# Which strain along [1-100] under uniaxial stress gives GaSe (R3m) the wanted volume per atom

Runs with rev-vdW-DF2 in VASP determine at which strain along [1-100] under uniaxial stress the volume per atom of GaSe (R3m) equals 25.113 Å³, within 0.010 Å³. The available runs cover 0, +0.8, +1.6 and +2.4 % and no other settings.

The search begins at +0.8 %, with a result of 25.014 Å³.

Because stretching a crystal usually gives it more volume, a result that is too low points to +2.4 % as the next setting. That run gives 25.204 Å³.

The last two runs, joined by a straight line, point to roughly +1.63 %. At +1.6 %, the nearest available setting, the result is 25.113 Å³.

The target of 25.113 Å³ is met within the tolerance, so no further run is needed.